# Searching films with (110) faces that contain bismuth for a target surface energy

We seek, among 8 films with (110) faces that contain bismuth, a crystal whose surface energy equals 0.32 J/m² to within 0.02 J/m². Each candidate is computed in turn with PET-OMAD-S in UPET.

Earlier calculations give the mean nearest-neighbour distance of each candidate, as listed below.

```
candidate     crystal structure    film  mean nearest-neighbour distance (Å)
Na3Bi(110)                Fm-3m  16.1 Å                               3.1942
NaBi(110)                P4/mmm   9.6 Å                               3.2534
GaBi(110)           zinc blende   6.7 Å                               2.7346
Ba2InBi(110)               Amm2   7.2 Å                               3.2979
CaBi2(110)                 Cmcm   9.1 Å                               3.1608
LiBi(110)                P4/mmm  14.2 Å                               3.0649
InIrBi(110)        half-Heusler   6.8 Å                               2.7283
ScBi(110)             rock salt   8.4 Å                               2.9216
```

Guided by earlier results for films with (110) faces that contain bismuth, in which a larger mean nearest-neighbour distance mostly accompanies a lower surface energy, the search picks candidates accordingly.

The first candidate, InIrBi(110), gives a surface energy of 0.83 J/m². A larger mean nearest-neighbour distance is needed, and Na3Bi(110) (3.1942 Å) is calculated next, returning 0.33 J/m². Matching the target of 0.32 J/m², this crystal is the one sought, found after two runs.